**Screening crystals that contain bismuth for a given minimum direct gap**

This section asks which of 14 crystals that contain bismuth reaches a minimum direct gap of 1.45 eV, to within 0.10 eV. Candidates are calculated one by one with PBE in GPAW. For each candidate, the formation energy is available from earlier calculations. The table that follows gives these values.

```
candidate,formation energy (eV/atom)
LiBiO2 (I4_1/amd),-1.35
BiSbSe3 (Cc),-0.24
Ba2ZnBiAs (Ima2),-0.83
YNiBi (half-Heusler),-0.71
InBiTeS2 (Imm2),-0.24
SrMg2Bi2 (P-3m1),-0.60
Cs2InBiBrCl5 (I4mm),-1.44
ScAlBi2 (R3m),-0.05
TaBiO4 (I4_1/amd),-2.07
KHf2BiO6 (Amm2),-2.63
Li3Bi2PS6 (P-3m1),-0.61
K2Ca2BiAs (P4mm),-0.77
NaNbBi2O6 (P4mm),-1.72
Cs4TaBiF12 (P-3m1),-2.91
```

Among crystals that contain bismuth, a higher formation energy mostly goes with a smaller minimum direct gap, as earlier results show. The search uses this to choose the next candidate.

Cs4TaBiF12 is calculated first. The result is 2.80 eV.

Since the result lies above the target, a crystal with a higher formation energy is taken next: NaNbBi2O6, at −1.72 eV/atom, which gives 1.83 eV.

Line through the last two results: formation energy ≈ −1.25 eV/atom. Nearest candidate left is LiBiO2 at −1.35 eV/atom. It gives 0.53 eV.

A straight line through the last two points indicates a formation energy of about −1.61 eV/atom, and Cs2InBiBrCl5, whose formation energy of −1.44 eV/atom is the nearest among the rest, returns 1.41 eV.

The result meets the target of 1.45 eV within the tolerance. This crystal is the one sought, and the search ends after four runs.